Using VASP 6.6.1 with PBE+D3(BJ), we determined which biaxial strain in the (0001) plane brings the density of Ga3InSe3S (P3m1) to 5.015 g/cm³, allowing a deviation of 0.008 g/cm³. Runs are available at -2.4, -1.6, -0.8 and 0 % and at no other settings.

A calculation at 0 % gives a value of 4.962 g/cm³. The value obtained so far is too low. Since stretching a crystal usually lowers its density, the next run was made at -1.6 %, which gives 5.071 g/cm³.

The last two values, joined by a straight line, point to about -0.78 %. Since -0.8 % is the closest available setting, it was used next and gives 5.014 g/cm³. This lies within the tolerance, and the search ends here.